Target: Fermi velocity of SrGaCu2 (R-3m) equal to 6.137 ×10⁵ m/s within 0.007 ×10⁵ m/s, varying strain along [0001] under uniaxial stress. Method PBEsol, code VASP 6.6.1. Only -1, -0.5, 0, +0.5 and +1 % can be run, and nothing in between.

At -0.5 % the result is 6.156 ×10⁵ m/s. That is too high, and one run does not show which direction helps, so I ran 0 % as well: 6.190 ×10⁵ m/s. From a linear estimate the target lies at about -0.78 %, so next is -1 %, the closest available. It gives 6.120 ×10⁵ m/s. Between -1 % and -0.5 % there is no other available setting, and the target, 6.137 ×10⁵ m/s, lies between their results without either one being within the tolerance. -1 % comes closest with 6.120 ×10⁵ m/s. Interpolating linearly gives roughly -0.76 % for the target.

The full list of runs, in order of execution:

| strain (%) | mean Fermi velocity (×10⁵ m/s) |
|---|---|
| -0.5 | 6.156 |
| 0 | 6.190 |
| -1 | 6.120 |